Target: lattice parameter c of CuAg2Sn (Pmn2_1) equal to 5.804 Å ± 0.007 Å, varying the pressure. Method: CHGNet 0.3.0, run in the chgnet package. Only the settings 0, 4, 8 and 12 GPa can be computed.

At 0 GPa the calculation yields 5.873 Å. The current result is too high, and pressure usually shortens the lattice parameters. The search therefore moves to 4 GPa. Result: 5.807 Å. The tolerance is met, and no further runs are needed. The search took two runs.